### Adjusting the biaxial strain in the (001) plane to set the maximum zone-centre phonon frequency without LO shift of ZrN (rock salt)

We look for the biaxial strain in the (001) plane that brings the maximum zone-centre phonon frequency without LO shift of ZrN (rock salt) to 514.3 cm⁻¹, with a tolerance of 4.0 cm⁻¹. The calculations use WC as implemented in SIESTA 5.4.2. Runs can be carried out at -2.25, -1.5, -0.75 and 0 % but not in between or beyond these settings.

A first calculation at 0 % yields 496.7 cm⁻¹. Next came -1.5 %, which gave 545.1 cm⁻¹. It was chosen because the first run, made at the outermost setting, had produced a value that was too low, leaving only the settings on one side. A straight line through the last two runs reaches the target at about -0.55 %. The nearest available setting is -0.75 %, which gives 515.7 cm⁻¹. This is close enough to the target of 514.3 cm⁻¹, within the tolerance, and the search ends after three runs.

For reference, every run described above is collected in the following table, in the order it was carried out.

```
strain (%)  max. phonon at Γ, no LO shift (cm⁻¹)
0                                          496.7
-1.5                                       545.1
-0.75                                      515.7
```